Which of 15 crystals that contain boron has an electronic permittivity of 2.4, within 0.3? We calculate the electronic permittivity with PBEsol in the unnamed plane-wave code, one candidate at a time. The starting point is the band gap of each candidate, which earlier calculations supply as follows.

```
candidate      structure  band gap (eV)
Ba3BPO3         P6_3/mmc          1.293
Ca3LiMgB3N6         R-3m          2.052
ScGa2B3N6             Cm          2.435
AlIn2B3N6           P31m          1.973
BN           zinc blende          4.298
Ca4LiB3N6          Im-3m          2.180
NbBO4           I4_1/amd          2.750
LiAgB2Se4            I-4          1.787
B4AsP3                Cm          0.856
AlGaInB5N8            Pm          2.546
Ga2BP3            Cmc2_1          1.038
LiAgB2S4             I-4          1.867
CuBC4N4            P-43m          3.321
BPO4                 I-4          7.330
BAs          zinc blende          1.079
```

The choice of the next candidate follows a trend seen in earlier results for crystals that contain boron: a larger band gap mostly comes with a lower electronic permittivity.

For B4AsP3, our first candidate, the calculation yields 9.4.

We are above the target and move to BN, whose band gap of 4.298 eV is larger. This gives 4.6.

The value lies above the target. We therefore choose BPO4, with a larger band gap of 7.330 eV, and obtain 2.6.

This crystal matches the target 2.4 and ends the search after three runs.